The aim here is to find the pressure for which Sr2Cl2O (Cmmm) has a minimum direct gap of 3.833 eV, to within 0.002 eV. Calculations were carried out with Quantum ESPRESSO at the PBE level. Runs are available at 0, 1.5, 3 and 6 GPa and at no other settings.

At 0 GPa, the calculated value is 3.838 eV. Since the first run was made at an extreme setting and the value obtained was too high, the remaining settings all lie on one side. Of these, 3 GPa is the next, and it gives 3.809 eV.

The results at 0 GPa and 3 GPa enclose the target. A run at the intermediate setting 1.5 GPa gives 3.833 eV. As this falls within the tolerance, the search stops, having taken three runs in total.

The following table gives every run mentioned above, in the sequence in which the runs were carried out.

| pressure (GPa) | minimum direct gap (eV) |
|---|---|
| 0 | 3.838 |
| 3 | 3.809 |
| 1.5 | 3.833 |